**Searching films that contain copper for a target band gap**

Which of 9 films that contain copper has a band gap of 1.153 eV, within 0.050 eV? We calculate the band gap for one candidate at a time, with r2SCAN+D3(BJ)-ATM in the unnamed plane-wave code. Here is the mean nearest-neighbour distance of each candidate, as known from earlier calculations.

| candidate | crystal structure | film | mean nearest-neighbour distance (Å) |
|---|---|---|---|
| CuPd3Sn4(10-10) | P-3m1 | 7.1 Å | 2.617 |
| AlGaCu2O4(11-20) | P-3m1 | 7.4 Å | 1.837 |
| Al2Cu(010) | Cmcm | 17.5 Å | 2.630 |
| CuBSe2(110) | I-42d | 7.4 Å | 2.102 |
| ThCu2Si2(100) | I4/mmm | 8.2 Å | 2.487 |
| Cu2GeS3(010) | Cc | 11.3 Å | 2.225 |
| GaCuS2(100) | Pmn2_1 | 5.7 Å | 2.212 |
| AlCuSe2(110) | I-42d | 8.0 Å | 2.347 |
| ScIn2Cu3O6(010) | C2/m | 4.9 Å | 1.873 |

For films that contain copper, earlier results link the two properties: when the mean nearest-neighbour distance is larger, the band gap is mostly smaller. We choose candidates with this in mind.

First we calculate CuPd3Sn4(10-10). We get 0.000 eV.

The value falls short. We choose CuBSe2(110), whose mean nearest-neighbour distance of 2.102 Å is smaller. The calculation yields 1.314 eV.

We draw a straight line through the last two points. It predicts the target near a mean nearest-neighbour distance of 2.165 Å. The closest remaining candidate is GaCuS2(100) (2.212 Å). Its result is 1.120 eV.

This is the crystal we are looking for, so the search ends.